To find the pressure at which the volume per atom of Ni3Sn2S2 (R-3m) comes to 15.4 Å³ (within 0.1 Å³), I ran PBE calculations in SIESTA 5.4.2. Keep in mind that calculations could only be done for 0, 2.5, 5 and 7.5 GPa.

A first run at 0 GPa yields 16.6 Å³.

Given that pressure lowers the volume per atom and that the result is too high, 2.5 GPa is next. That run returned 16.2 Å³.

From a linear estimate through the last two runs, the target should be near 7.5 GPa. The closest available setting, 7.5 GPa, gives 15.4 Å³.

With that, the target is met within tolerance and no further runs are needed.